For TiCu (P4/nmm), the pressure is sought at which the volume per atom comes to 14.093 Å³ (within 0.030 Å³). Calculations with PBE in SIESTA were used for this. It should be kept in mind that calculations are possible at 0, 1.5, 3 and 6 GPa and at no other settings.

The initial run was done at 0 GPa and yields 14.385 Å³. The value so far is too high. Since pressure lowers the volume per atom, the next run uses 1.5 GPa, which gives 14.228 Å³. A linear estimate from the last two runs puts the target at about 2.8 GPa. The closest setting available, 3 GPa, was used and gives 14.084 Å³. With this, the tolerance is satisfied and the search was stopped.

The runs are summarized in the following table, in chronological order.

```
pressure (GPa),volume per atom (Å³)
0,14.385
1.5,14.228
3,14.084
```